Target: a band gap of 4.42 eV, within 0.10 eV. Candidates: 12 crystals of space group Cm that contain oxygen. I calculate them one by one with mBJ, in VASP. Structural relaxation was done separately, with PBE. Known mean atomic mass for all candidates:

```json
[
  {"candidate": "AlIn3O6", "mean atomic mass (u)": 46.7},
  {"candidate": "Mg2Zn2CdO5", "mean atomic mass (u)": 37.2},
  {"candidate": "ZnBeO2", "mean atomic mass (u)": 26.6},
  {"candidate": "Sc2GaInO6", "mean atomic mass (u)": 37.0},
  {"candidate": "AlGa3O6", "mean atomic mass (u)": 33.2},
  {"candidate": "Al2SiGeO7", "mean atomic mass (u)": 24.2},
  {"candidate": "TaNbAl2O8", "mean atomic mass (u)": 38.0},
  {"candidate": "Mg2SiGeO6", "mean atomic mass (u)": 24.5},
  {"candidate": "Y2SiGeO7", "mean atomic mass (u)": 35.5},
  {"candidate": "ScInO3", "mean atomic mass (u)": 41.6},
  {"candidate": "GaInO3", "mean atomic mass (u)": 46.5},
  {"candidate": "Mg2SiSnO6", "mean atomic mass (u)": 29.1}
]
```

My choice follows earlier results for crystals of space group Cm that contain oxygen, in which the band gap is mostly smaller where the mean atomic mass is higher.

ScInO3 comes first. It gives 4.00 eV.

That is below the target. Next is TaNbAl2O8, with a lower mean atomic mass of 38.0 u. Result: 4.37 eV.

This crystal meets the target. Done after two runs.